The aim of this search is to find the biaxial strain in the (010) plane at which the density of ZrTiO4 (P2/c) reaches 4.377 g/cm³, within 0.006 g/cm³. The question is answered with rigid-ion Morse calculations in LAMMPS. Only the settings -1, 0, +1 and +2 % are available for the runs.

The search begins at +2 %, where the result is 4.293 g/cm³. Stretching a crystal usually lowers its density, as is known from physics. With the current value too low, this fixes the side on which the next setting lies, and +1 % was therefore run. Its result was 4.335 g/cm³. A straight line through the last two results reaches the target at about 0.0 %. The nearest available setting is 0 %, which gives 4.378 g/cm³. With this result the target of 4.377 g/cm³ is met within the tolerance, and the search ends.

The runs discussed so far are summarised in the table below, which keeps the order in which they were performed.

| strain (%) | density (g/cm³) |
|---|---|
| 2 | 4.293 |
| 1 | 4.335 |
| 0 | 4.378 |